Finding the share of As replaced by Sb that gives AlInAsP (Pmm2) a target volume per atom

The question here is at which share of As replaced by Sb the volume per atom of AlInAsP (Pmm2) reaches 24.8 Å³, within 0.1 Å³. We answer it with PET-OMat-S calculations in UPET. You can choose from 0, 33.3, 66.7 and 100 %. Other settings cannot be run.

We start at 33.3 % and get 25.7 Å³.

This is too high. To find out which way the value moves, we make a second run at 100 % and get 27.5 Å³.

Wrong direction. On the other side, at 0 %, the run gives 24.8 Å³.

This meets the target within the tolerance. The search took three runs in total.